Using PBE in VASP 6.6.1, we search for the pressure at which the density of KNb2BiO6 (P4/mmm) equals 6.58 g/cm³ to within 0.02 g/cm³. The only settings at which we can run the calculation are 0, 2.5, 5 and 10 GPa.

Starting at 5 GPa, we obtain 6.77 g/cm³.

To correct a value that is too high, we use the fact that pressure raises the density. It points to 0 GPa as the next setting, for which we find 6.59 g/cm³.

Since this is within the tolerance of the target, the search ends at this point.